Among 12 films that contain tin, one is to be found whose ionisation energy equals 4.43 eV within a tolerance of 0.07 eV. The candidates are calculated one after another, with PBEsol in VASP.

The band gap of each candidate is known from earlier calculations and is listed in the table below.

| candidate | crystal structure | film | band gap (eV) |
|---|---|---|---|
| Ge3Sn(010) | P2_1/m | 6.2 Å, H-capped | 1.672 |
| SnPbTeS(11-20) | R3m | 6.5 Å | 0.358 |
| MgSnO3(0001) | R-3 | 9.4 Å | 3.036 |
| PbSnS2(110) | P4/mmm | 8.8 Å | 0.196 |
| SnPb4TeSe4(11-20) | R3m | 8.7 Å | 0.764 |
| GeSn2C(11-20) | R3m | 3.9 Å | 0.513 |
| Sn2SeS(11-20) | R-3m | 8.3 Å | 0.732 |
| TiSnO4(010) | Cmmm | 6.7 Å | 2.338 |
| Sn3N4(0001) | P6_3/m | 3.4 Å | 1.223 |
| SnC(10-10) | wurtzite | 12.3 Å, H-capped | 1.643 |
| Si2Ge2SnC(100) | Imm2 | 3.6 Å | 0.789 |
| SiGeSnN4(010) | P2_1/m | 7.8 Å | 0.280 |

The selection is guided by earlier results for films that contain tin, in which a larger band gap mostly accompanies a higher ionisation energy.

For MgSnO3(0001), taken first, the ionisation energy comes out as 6.15 eV.

As the result is too high, SnC(10-10) is taken next, its band gap of 1.643 eV being smaller. The calculation gives 4.44 eV.

This crystal meets the target within the tolerance, and no further candidates are examined after two runs.